Using PBE in the unnamed code, I searched for the share of Ge replaced by P at which Ge4Sn (C2/m) has a lattice parameter c of 10.022 Å, with a tolerance of 0.010 Å. Because the available runs cover just 0, 4.17, 6.25 and 12.5 %, the question can only be answered to the resolution of these settings.

I started at 6.25 %, which gives 10.229 Å.

The result is too high, and a second point is needed to know which way to go. At 0 % the value is 10.278 Å.

The value moved away from the target, so 12.5 %, on the opposite side, was tried next and gives 10.027 Å.

As this falls within the tolerance, no further runs were needed.